The search looks among 10 crystals of two elements for one with a density of 4.08 g/cm³, within 0.30 g/cm³. Each candidate is calculated in turn with PBE in VASP 6.6.1.

Each candidate's mean atomic mass is known beforehand, as listed below.

```
candidate,structure,mean atomic mass (u)
Zr2Si3,P4/mmm,53.3
Hg2O,Cmc2_1,139.1
BeSe3,P-42_1m,61.5
PbTe,CsCl type,167.4
CuSn3,P6/mmm,104.9
Na2Se3,P-3m1,56.6
PtGe,P4/nmm,133.9
Ca3Ti,P4/mmm,42.0
SrHg,CsCl type,144.1
InH3,P6/mmm,29.5
```

For crystals of two elements, earlier results link a higher mean atomic mass with a higher density in most cases. The choice of the next candidate followed this rule. Zr2Si3 is calculated first. Its density comes out as 3.22 g/cm³. This falls short of the target. BeSe3 is chosen next, since its mean atomic mass of 61.5 u is higher. The result is 3.97 g/cm³. At 3.97 g/cm³, BeSe3 meets the target of 4.08 g/cm³. This took two runs in all.